### Screening crystals of two elements for a target minimum optical phonon frequency

The question is which of 10 crystals of two elements has a minimum optical phonon frequency of 141.23 cm⁻¹, within 4.00 cm⁻¹. The minimum optical phonon frequency is calculated with PBEsol in the unnamed code, one candidate after the other.

Below is the volume per atom for each candidate. These values come from earlier calculations.

```
candidate,structure,volume per atom (Å³)
In2Ag,antifluorite,23.6
TaCo5,C2/m,11.3
Th2Ge,I4/mcm,26.7
AlRh7,Fm-3m,13.5
TaCu2,P6/mmm,13.3
NbW3,Cu3Au type,16.5
AuSi4,Ccce,16.0
Ta3In,P4/mmm,18.4
IrW7,Pm-3,15.6
Fe2Si,P-3m1,10.4
```

The search relies on a rule for crystals of two elements. From earlier results, those with a larger volume per atom mostly show a lower minimum optical phonon frequency.

The first candidate is AuSi4. Its minimum optical phonon frequency comes out as 21.03 cm⁻¹. This falls short. The next candidate, Fe2Si, has a smaller volume per atom of 10.4 Å³. Its result is 224.82 cm⁻¹. Linear estimate: a volume per atom of about 12.7 Å³. Nearest remaining candidate: TaCu2 (13.3 Å³). Result: 101.54 cm⁻¹. The result is below the target. Next is TaCo5, whose volume per atom is smaller, at 11.3 Å³. It gives 136.33 cm⁻¹. No crystal was found. The volume per atom of the wanted crystal is expected to lie between 10.4 Å³ and 11.3 Å³, given the results and the rule that guided the search. None of the remaining candidates falls there. The nearest value came from TaCo5: 136.33 cm⁻¹. The search used four runs in total.